# Tuning the band gap of Ta2O5 (Cmmm) by strain along [100] under uniaxial stress

This section determines the strain along [100] under uniaxial stress for which the band gap of Ta2O5 (Cmmm) is 2.102 eV within 0.010 eV. All runs use PBE in VASP. Runs are available at -3, -1.5, 0, +1.5 and +3 % and at no intermediate or further settings.

Starting at 0 %, the calculated value is 2.162 eV. The result is too high. A second run at -3 % is needed to see the direction of the change and gives 2.265 eV. A linear estimate based on the last two runs gives +1.7 %. This is rounded to the nearest available setting, +1.5 %, which gives 2.101 eV. This meets the target: at +1.5 %, the value is 2.101 eV.